Search among crystals that contain zirconium for a target elastic constant C44

To identify a crystal with an elastic constant C44 of 110 GPa (tolerance 2 GPa) among 9 crystals that contain zirconium, candidates were calculated sequentially with SevenNet-l3i5 in SevenNet.

Values of mean nearest-neighbour distance for each candidate, from earlier calculations, are listed below.

| candidate | structure | mean nearest-neighbour distance (Å) |
|---|---|---|
| ZrHfTi2N4 | I4/mmm | 2.202 |
| Zr2TiZn | R-3m | 2.949 |
| Sr3ZrTi2O9 | P-3m1 | 2.141 |
| ZrTi2Cr2N5 | R3m | 2.117 |
| ZrWMo2N4 | P-3m1 | 2.222 |
| ZrCrN2 | P4/mmm | 2.201 |
| Zr2VMo2N5 | R3m | 2.156 |
| ZrGe5N8 | R-3m | 1.963 |
| Zr2HfNb2N5 | I4mm | 2.242 |

The selection uses a trend from earlier results for crystals that contain zirconium: where the mean nearest-neighbour distance is larger, the elastic constant C44 is mostly lower.

1. ZrTi2Cr2N5 is calculated first and gives 104 GPa.
2. Since the value is below the target, ZrGe5N8 is chosen next for its smaller mean nearest-neighbour distance of 1.963 Å. It yields 109 GPa.

This meets the target of 110 GPa, so the search ends with this crystal after two runs.